# Target minimum direct gap for ZnTe (wurtzite): search over thickness of a film with (11-20) faces

The thickness of a film with (11-20) faces is sought at which ZnTe (wurtzite) has a minimum direct gap of 2.8 eV, to within 0.1 eV. The minimum direct gap is calculated with LDA using GPAW with local orbitals. All structures were relaxed with PBEsol before these calculations. Runs can be performed at 4.3, 6.4, 8.6 and 10.7 Å, and at no other setting.

The first run, at 8.6 Å, gives 2.1 eV. This is below the target, and a single run does not show which way to go, so a second run is made at 4.3 Å. It gives 2.8 eV. The run at 4.3 Å gives 2.8 eV, which meets the target of 2.8 eV. The search took two runs.